# Finding the pressure that gives WSnO5 (Pm) a chosen density

Suppose we need the density of WSnO5 (Pm) to be 7.386 g/cm³, within 0.050 g/cm³. We find the pressure that achieves this by calculating with PBE in GPAW at one setting after another. Runs were not possible at arbitrary settings. We could use 0, 5, 10, 15 and 20 GPa and no others.

Our first calculation is at 0 GPa. The result is 6.485 g/cm³. The result so far is too low. Since pressure raises the density, the next setting should lie on the side that corrects this, so we ran 5 GPa, which gave 6.852 g/cm³. A linear estimate from the last two runs puts the target at roughly 12.3 GPa. The nearest setting available is 10 GPa, and the run there yields 7.137 g/cm³. The last two runs define a straight line, and it meets the target at about 14.4 GPa. Since 15 GPa is the nearest setting we can use, we run there and find 7.375 g/cm³. This meets the target within the tolerance, and the search stops here. All together, four runs were made.